The share of Fe replaced by Co is sought at which Fe2Ni (I4/mmm) has a lattice parameter c of 10.9525 Å, with a tolerance of 0.0020 Å. Calculations with PBEsol in VASP 6.6.1 decide the question. Calculations are available only at the following settings: 0, 5.56, 10 and 25 %.

The search begins at 0 %, where the value obtained is 10.9574 Å. An extreme setting was used first and gave a value above the target. The search is thus confined to the settings on the opposite side, of which 10 % is taken next. It yields 10.9419 Å.

A straight line through the last two runs reaches the target at about 3.2 %. The nearest available setting is 5.56 %, which gives 10.9517 Å. The deviation from 10.9525 Å is within the tolerance. The search is complete after three runs.